**Setting the mean nearest-neighbour distance of Hf2PS2Cl (single layer) with the share of S replaced by Se: a worked example**

Which share of S replaced by Se gives Hf2PS2Cl (single layer) a mean nearest-neighbour distance of 2.5301 Å? We accept any result within 0.0020 Å. To find out, we run PBEsol calculations in GPAW 26.7.0. Only the following settings can be chosen for a run: 0, 25, 50, 75 and 100 %.

At 100 %, the first calculation yields 2.5645 Å.

The first run sat at one end of the range of settings, and its result came out too high. That leaves settings on one side only. The next run, at 75 %, gives 2.5527 Å.

Draw a straight line through the last two runs. It reaches the target at about 27 %. The nearest available setting is 25 %, which gives 2.5302 Å.

This result is within the tolerance. No more runs are needed.